## Which biaxial strain in the (001) plane gives GaP (zinc blende) the density I want

This page records a search for the biaxial strain in the (001) plane that brings the density of GaP (zinc blende) to 4.09 g/cm³ (tolerance 0.01 g/cm³), using PET-OMAD-S in UPET. I have -0.8, 0, +0.8 and +1.6 % to choose from when setting up runs, and nothing in between.

I began with 0 % and got 4.16 g/cm³. The result so far is too high. Since stretching a crystal usually lowers its density, I moved to +0.8 %, which gives 4.13 g/cm³. The linear estimate from the last two points is about +1.87 %. I ran the closest available setting, +1.6 %, and got 4.09 g/cm³. That is close enough to 4.09 g/cm³, so I ended the search here.